Question: at what biaxial strain in the (001) plane does the mean nearest-neighbour distance of TiZnO3 (Pna2_1) reach 1.8977 Å, within 0.0005 Å? I answered this with PBE calculations in the unnamed plane-wave code. There are no runs outside -1.5, 0, +1.5 and +3 %, so intermediate settings cannot be checked.

A first run at 0 % yields 1.8951 Å. The last value is too low, and stretching a crystal usually moves its atoms apart. The next setting is therefore +1.5 %, with a result of 1.8974 Å. That is close enough to 1.8977 Å to be within the tolerance, so no further runs are needed.